# Selecting a crystal with a target mean nearest-neighbour distance from crystals that contain silicon

Which of 14 crystals that contain silicon reaches a mean nearest-neighbour distance of 2.5649 Å, within 0.0300 Å? To answer this, the mean nearest-neighbour distance is calculated with PBEsol in the unnamed plane-wave code, one candidate after another. The search can draw on the mean atomic mass, known for every candidate and set out in the table below.

| candidate | structure | mean atomic mass (u) |
|---|---|---|
| SiGeSn4N8 | Pm | 49.12 |
| PtWSi | half-Heusler | 135.67 |
| NbWSi4 | C2/m | 64.85 |
| Si3GeSn2P8 | Pm | 45.86 |
| HfMoSi | Fmmm | 100.84 |
| Si3GeSn4O16 | Immm | 36.99 |
| ZnAg2SiS4 | Pmn2_1 | 54.68 |
| Nb6Si2CO3 | C2 | 56.13 |
| Zr2Si3Ge5 | I-4m2 | 62.99 |
| LaGaNi2Si | I4mm | 70.82 |
| ZrTiSi2Ge2 | F222 | 56.75 |
| AuSi2Sb2 | C2/c | 99.33 |
| HfSi3O8 | Immm | 32.56 |
| VCoSi | Pnma | 45.99 |

The choice of candidates is guided by earlier results for crystals that contain silicon, in which the mean nearest-neighbour distance is mostly larger where the mean atomic mass is higher. Starting with Si3GeSn4O16, the calculation gives a mean nearest-neighbour distance of 1.8505 Å. The result is too low, so a candidate with a higher mean atomic mass is needed, and HfMoSi, at 100.84 u, gives 2.6001 Å. From a straight line through the last two results, the target should correspond to a mean atomic mass of roughly 97.84 u, and the nearest remaining candidate, AuSi2Sb2 with 99.33 u, gives 2.5429 Å. This crystal is therefore the one that was sought, and the search ends here.